Matching a target formation energy within a set of crystals that contain copper

The task is to identify which of 10 crystals that contain copper has a formation energy of -0.296 eV/atom, within 0.050 eV/atom. The formation energy is calculated with PBE in VASP, one candidate at a time.

For each candidate, the mean nearest-neighbour distance is available from earlier calculations. The values are as follows.

```
candidate            mean nearest-neighbour distance (Å)
Al3Cu (P-3m1)                                      2.675
Ti2CuS4 (spinel)                                   2.313
Tl2CuPb2O6 (I4/mmm)                                2.118
AlInCu2Se4 (P-3m1)                                 2.375
ScCuF4 (R-3m)                                      2.151
CuHgC2O6 (R-3)                                     1.493
CuPdSi4 (R-3m)                                     2.451
Co4NiCu5Pt2 (Pmm2)                                 2.522
Sr2Ni3CuAs4 (C222)                                 2.563
InCuPCl (P-6m2)                                    2.609
```

The choice of candidates is guided by earlier results for crystals that contain copper, in which a larger mean nearest-neighbour distance mostly accompanies a higher formation energy.

1. The search begins with CuPdSi4, which gives -0.005 eV/atom.
2. As the result exceeds the target, the next candidate should have a smaller mean nearest-neighbour distance. Ti2CuS4, at 2.313 Å, is chosen and yields -1.162 eV/atom.
3. The last two results, joined by a straight line, point to a mean nearest-neighbour distance of about 2.416 Å. Calculation for the nearest remaining candidate, AlInCu2Se4 with 2.375 Å, returns -0.363 eV/atom.

The screening stops here without a result. Taken together, the computed values and the selection rule indicate a mean nearest-neighbour distance between 2.375 Å and 2.451 Å for the wanted crystal, and none of the candidates still untried lies in that range. The value closest to the target of -0.296 eV/atom was -0.363 eV/atom, obtained for AlInCu2Se4.